The task is to find the biaxial strain in the (001) plane that brings the mean nearest-neighbour distance of Ti3Co2Ni2Si5 (Pmm2) to 2.371 Å, within 0.001 Å. Each run uses MACE-MPA-0 in MACE 0.3.16. Only the settings 0, +1, +2 and +3 % are available for this search.

Starting at +3 %, the calculation gives 2.384 Å. The value so far is too high. Since stretching a crystal usually moves its atoms apart, the search moves to +1 %, which gives 2.371 Å. With this result inside the tolerance, the search concludes after two runs.